We searched for the pressure that brought the lattice parameter a of AlGa6Sb7 (Imm2) to 4.277 Å, within 0.006 Å, using r2SCAN calculations performed with VASP 6.6.1. The grid of settings comprised 0, 1.5, 3 and 6 GPa only.

The search began at 0 GPa, where the value was 4.347 Å. The value obtained so far was too high. Since pressure usually shortens the lattice parameters, the next run used 1.5 GPa, which gave 4.310 Å. From the last two points, a linear estimate put the target at roughly 2.8 GPa. The closest setting, 3 GPa, was used next and gave 4.277 Å. The value was within the tolerance, and the search was complete after three runs.